The task is to find, among 11 crystals of space group R3m, one with an effective electron mass of 0.406 mₑ ± 0.020 mₑ. Candidates are calculated one by one with r2SCAN in VASP 6.6.1. The candidates and their band gaps from earlier calculations are listed in the table.

| candidate | band gap (eV) |
|---|---|
| MgGaInO4 | 2.7 |
| ZnHg2PbS4 | 0.8 |
| AlBN2 | 3.8 |
| Mg3Zn4HgS8 | 2.3 |
| B5Sb2AsP2 | 0.5 |
| ZnCdTe2 | 1.2 |
| Y3AlInN5 | 1.4 |
| Cs3RbLi2In2F12 | 6.3 |
| Ga7As3P4 | 1.4 |
| Al4As3P | 1.7 |
| ScH3C3O6 | 4.0 |

The candidates are crystals of space group R3m. In earlier results for such crystals, a larger band gap mostly went with a larger effective electron mass. This rule guides the search.

The first calculation, for Mg3Zn4HgS8, gives 0.201 mₑ. That is too low. The next candidate has a larger band gap. It is AlBN2, at 3.8 eV, and it gives 0.417 mₑ. This crystal meets the target of 0.406 mₑ. The search stops here.